Crystals that contain tin screened for a target mean nearest-neighbour distance

The question is this. Which of 12 crystals that contain tin has a mean nearest-neighbour distance of 2.8614 Å, within 0.0400 Å? The mean nearest-neighbour distance is calculated for one candidate at a time, with SevenNet-0 in SevenNet 0.13.0. For every candidate, the mean atomic mass is already known. The table lists it.

| candidate | structure | mean atomic mass (u) |
|---|---|---|
| Mg2Cd2SiSnO8 | Imm2 | 39.2 |
| Co7Ag2Sn2Bi | P3m1 | 89.6 |
| Mg6CdSn | P4/mmm | 47.1 |
| SiGe4SnN8 | R3m | 39.2 |
| Cu2HgSnS4 | Pmn2_1 | 71.8 |
| ZnCdSn2O4 | P4/mmm | 59.9 |
| Zr2GeSnO8 | Pmm2 | 41.8 |
| NaSnO3 | P4mm | 37.9 |
| Sr2ZrSnO6 | P4mm | 48.1 |
| LaGdAg4Sn4 | P4mm | 120.2 |
| AuSn2Sb2 | Aea2 | 135.6 |
| Si2Ge3SnN8 | Pm | 36.1 |

Earlier results suggest a rule that holds for crystals that contain tin. Where the mean atomic mass is higher, the mean nearest-neighbour distance is mostly larger as well. We follow this rule in choosing candidates.

The search starts with Co7Ag2Sn2Bi, which gives 2.5595 Å.

The result lies below the target. We therefore turn to a crystal with a higher mean atomic mass: LaGdAg4Sn4, at 120.2 u. Its value is 2.8556 Å.

This is the crystal we were looking for.